Setting the mean nearest-neighbour distance of Li5Cl2F3 (R-3m) through the pressure

Which pressure brings the mean nearest-neighbour distance of Li5Cl2F3 (R-3m) to 2.13 Å? We accept anything within 0.01 Å. To find out, we run r2SCAN in VASP. The catch is that runs exist for 0, 1.5, 3 and 6 GPa and for nothing in between.

The search begins at 0 GPa, which gives 2.20 Å.
The value came out too high. What we know is that pressure usually brings the atoms closer together. So 3 GPa is the sensible next step. It gives 2.16 Å.
A linear estimate from the last two points puts the target near 5.3 GPa. We run at 6 GPa, the closest available setting. That gives 2.13 Å.
This meets the target 2.13 Å within the tolerance. No more runs are needed.